The aim was to find which of 16 crystals that contain selenium had a band gap of 0.9 eV, within 0.1 eV. The band gap was calculated with r2SCANh in VASP 6.6.1 for one candidate at a time. These calculations were performed on structures relaxed in advance with r2SCAN.

The candidates are listed below together with their mean atomic mass, which was known in advance.

| candidate | mean atomic mass (u) |
|---|---|
| InAgSe2 (I-42d) | 95.2 |
| Ga2SeS2 (Imm2) | 56.5 |
| Ge6TeSe5 (C2/m) | 79.9 |
| BeCdSe2 (P-4m2) | 69.8 |
| Mg2SeS (P3m1) | 39.9 |
| Pb4Se3S (P-6m2) | 137.2 |
| In2SeS2 (Imm2) | 74.5 |
| TlBiSe2 (I4/mcm) | 142.8 |
| CdHgTeSe (P222_1) | 129.9 |
| CaSe (zinc blende) | 59.5 |
| MnSe2O6 (P2_1/c) | 34.3 |
| MgCdSe2 (P-4m2) | 73.7 |
| ScAgSe2 (I-42d) | 77.7 |
| CaMg5Se6 (Cm) | 53.0 |
| CdHgTeSe (Pm) | 129.9 |
| HgSe (zinc blende) | 139.8 |

The choice of candidates was guided by earlier results for crystals that contain selenium, in which the band gap was mostly smaller where the mean atomic mass was higher.

The search began with CaMg5Se6, which gave a band gap of 3.8 eV. To lower the result, a candidate with a higher mean atomic mass was selected, namely CdHgTeSe (P222_1) (129.9 u). It gave 0.6 eV. To raise the result, a candidate with a lower mean atomic mass was selected, namely InAgSe2 (95.2 u). It gave 0.9 eV. The crystal was therefore the one sought, and the search concluded.